# Tuning the electron affinity of GaSe (P-6m2) by number of layers

Aim of this experiment: find the number of layers that brings the electron affinity of GaSe (P-6m2) to 4.10 eV (tolerance 0.01 eV). Method: PBE+D3, as implemented in SIESTA 5.4.2. The runs can only be carried out at the following settings: 1, 2, 3 and 4 layers.

We begin with 3 layers, which yields 4.07 eV.

Too low. To learn the direction, we make a second run at 1 layer, which yields 3.76 eV.

Since the result moved away from the target, we switch sides and run at 4 layers, which yields 4.10 eV.

The target is reached within the tolerance after three runs, and the search is complete.